**Determination of the biaxial strain in the (001) plane at which AlGa2In2Sb5 (Imm2) attains a specified volume per atom**

The aim is a volume per atom of 33.31 Å³ (tolerance 0.09 Å³) for AlGa2In2Sb5 (Imm2), to be reached by adjusting the biaxial strain in the (001) plane. All runs are carried out with SevenNet at the SevenNet-l3i5 level. Runs are limited to the following settings: -3, -1.5, 0, +1.5 and +3 %.

A first calculation is made at 0 %, with the result 32.42 Å³.

A value that is too low has been obtained up to this point. Given that stretching a crystal usually gives it more volume, the next run is made at +1.5 %. The result is 32.87 Å³.

A straight line through the last two runs reaches the target at about +3.0 %. The nearest available setting, +3 %, gives 33.31 Å³.

The result agrees with the target, 33.31 Å³, to within the tolerance. The search is therefore stopped.